# Matching a wanted band gap within crystals that contain sodium

Question: which of 10 crystals that contain sodium has a band gap of 2.4 eV, within 0.2 eV? The band gap is calculated one candidate at a time with PBE in FLEUR MaX-R8.1. All geometries come from a prior relaxation with r2SCAN. Already available for all candidates is the mean atomic mass:

| candidate | mean atomic mass (u) |
|---|---|
| NaSn2As2 (R-3m) | 82.1 |
| CsNaSe (half-Heusler) | 78.3 |
| Na3Sb (Fm-3m) | 47.7 |
| Na2Se (antifluorite) | 41.7 |
| KNaCl2 (P4/mmm) | 33.2 |
| NaAuTe4 (P2/c) | 121.7 |
| RbNaSe (half-Heusler) | 62.5 |
| NaBiF4 (R-3m) | 51.3 |
| Na2HgO2 (I4/mmm) | 55.7 |
| NaLaSn2O6 (Fm-3m) | 49.5 |

For crystals that contain sodium, earlier results link mean atomic mass and band gap: where the mean atomic mass is higher, the band gap is mostly smaller. This sets the order of the search.

Run 1, NaSn2As2: 0.0 eV. Below target. Next is Na2Se, with a lower mean atomic mass of 41.7 u: 2.1 eV. Drawing a straight line through the last two results gives about 35.9 u for the mean atomic mass. Of those left, KNaCl2 (33.2 u) is nearest: 4.8 eV. The search ended without a match. Based on the results so far and the search rule, the wanted crystal should have a mean atomic mass between 33.2 u and 41.7 u, but none of the untried candidates falls in that range. The closest result was that of Na2Se, at 2.1 eV.